One candidate at a time, the effective hole mass of 8 crystals of space group Immm is calculated with LDA in CP2K until one lies within 0.1 mₑ of 1.4 mₑ.

Earlier calculations give the band gap of each candidate, as listed below.

| candidate | band gap (eV) |
|---|---|
| Sc2AlN3 | 0.31 |
| SiGeSn6O16 | 1.28 |
| Y2AlN3 | 0.46 |
| SiGeSn2O8 | 1.74 |
| Sc4InN5 | 0.46 |
| AlIn2N3 | 0.95 |
| Mg3Cd2O5 | 1.30 |
| Al2GaN3 | 2.54 |

For crystals of space group Immm, earlier results point to a link: a larger band gap usually comes with a larger effective hole mass. The search uses this as a guide.

The search opens with Y2AlN3, which gives 0.4 mₑ. Too low. Next comes SiGeSn2O8, whose band gap is larger, at 1.74 eV, and its result is 1.4 mₑ. That value lies close enough to 1.4 mₑ, and this crystal ends the search after two runs.